### Matching a target strain normal to the plane in Si4Sn (Cm) by varying the biaxial strain in the (001) plane

The biaxial strain in the (001) plane is sought at which the strain normal to the plane of Si4Sn (Cm) reaches -0.6 %, within 0.1 %. This is answered by calculations with GFN1-xTB in tblite. Only the settings -2.4, -1.2, +1.2 and +2.4 % are available for runs.

A first run at +2.4 % gives -1.2 %. The present value is too low. The side to search is set by a known relation: a crystal that is stretched in a plane usually gets thinner across it. Accordingly -1.2 % is used. It yields 0.8 %. A straight line through the last two runs reaches the target at about +1.3 %. The nearest available setting is +1.2 %. It gives -0.7 %. This lies within the tolerance of the target. The search is finished after three runs.